Question: which thickness of a film with (101) faces brings the ionisation energy of BaSrCl4 (P4/mmm) to 7.389 eV, within 0.005 eV? We use r2SCAN calculations in VASP to find out. Structure relaxation was a separate step. It used another method, PBEsol. You can run the calculation at 4.1, 8.2, 12.3 and 16.3 Å, but at no other setting.

At 4.1 Å, the first run gives 7.334 eV. The first setting was at the edge of the range. Its result is too low. The remaining settings all lie on one side of it. Next comes 12.3 Å, which gives 7.437 eV. The results at 4.1 Å and 12.3 Å bracket the target. Next we run at 8.2 Å, between the two. It gives 7.387 eV. This is within the tolerance, so the search ends.